I search for the strain along [100] under uniaxial stress that gives ZrTiPb2O6 (P4mm) a mean nearest-neighbour distance of 2.0577 Å (tolerance 0.0004 Å), calculating with PBEsol in GPAW. I can only run the calculations at -0.75, 0, +0.75 and +1.5 %.

Starting point: 0 %, giving 2.0611 Å. The value so far is too high. Since stretching a crystal usually moves its atoms apart, I moved to -0.75 %, which gives 2.0575 Å. That is within the tolerance, so I stop here after two runs. Interpolating between runs places exactly 2.0577 Å near -0.708 %.